# Candidates among crystals that contain germanium for a chosen minimum direct gap

The search covers 12 crystals that contain germanium, and ends when a candidate with a minimum direct gap of 0.56 eV, within 0.10 eV, is found. Each r2SCAN calculation is done in the unnamed code.

The mean nearest-neighbour distance of each candidate, known from earlier calculations, is listed below.

```
candidate              mean nearest-neighbour distance (Å)
YNbSiGeSe8 (I-4m2)                                  2.3982
Hf4SiGeSn2O16 (P-4m2)                               1.8566
Hf3GeO8 (P4/mmm)                                    2.1561
GeO2 (P2_1/c)                                       1.7358
TiGe3O8 (Immm)                                      1.8870
Sc2GeTe (I-42d)                                     2.6845
RuGe (P2_13)                                        2.4480
GeSnO4 (P-6m2)                                      1.7656
ZrHfGe2O8 (Pmmm)                                    1.9622
SiGeO4 (P-3m1)                                      1.6460
SiGeSn2O8 (Cmmm)                                    1.8583
SiGeSnPbO8 (Imm2)                                   1.8653
```

For crystals that contain germanium, previous results suggest that the minimum direct gap is mostly smaller when the mean nearest-neighbour distance is larger, and the candidates are chosen with this in mind.

1. The first candidate is ZrHfGe2O8, with a minimum direct gap of 1.83 eV.
2. The result exceeds the target, so a crystal with a larger mean nearest-neighbour distance is needed. Hf3GeO8, with 2.1561 Å, gives 0.61 eV.

This is the crystal that matches 0.56 eV, so the search finishes here.